## Finding the biaxial strain in the (0001) plane at which InAgAsCl (P3m1) has the desired volume per atom

At what biaxial strain in the (0001) plane does the volume per atom of InAgAsCl (P3m1) reach 27.8 Å³, within 0.1 Å³? This is determined by calculations with r2SCAN in VASP. The available settings are limited to -2, -1, 0, +1 and +2 %, and no runs can be made at other values.

Starting at +1 %, the result is 28.4 Å³. It is known that stretching a crystal usually gives it more volume. With the current value too high, this points to -1 % as the next setting, which gives 27.8 Å³. This value meets the tolerance, and no further runs are needed.